For SrCaCl4 (R-3m), we need the share of Cl replaced by Br at which its lattice parameter a comes to 5.02 Å within 0.01 Å. We find it with rev-vdW-DF2 runs in CP2K. We can run at 0, 25, 50, 75 and 100 % only.

A first run at 100 % returns 5.16 Å. Since the opening run used a limiting setting and its value was too high, only one side is left to try. Running 75 % next gives 5.09 Å. Drawing a straight line through the last two points puts the target near 50 %. We run the closest available setting, 50 %, and get 5.02 Å. This lies within the tolerance of the target, so the search ends after three runs.